Using r2SCAN in VASP 6.6.1, I look for the pressure at which K3NaCrCl6 (R-3m) reaches a volume per atom of 23.4 Å³, within 0.4 Å³. Available settings: 0, 2, 4 and 8 GPa. Calculations at other settings are not possible.

The first run, at 0 GPa, gives 28.8 Å³.
So far the result is too high. Because pressure lowers the volume per atom, the next run used 4 GPa. It gives 24.5 Å³.
Since the last step helped but did not suffice, I go further, to 8 GPa, and obtain 22.4 Å³.
I stop here without a hit. The target, 23.4 Å³, falls between the results for the adjacent settings 4 GPa and 8 GPa, and neither result is close enough. I record 8 GPa as the closest, with 22.4 Å³, and a linear estimate of about 6.1 GPa for the point where 23.4 Å³ would be reached.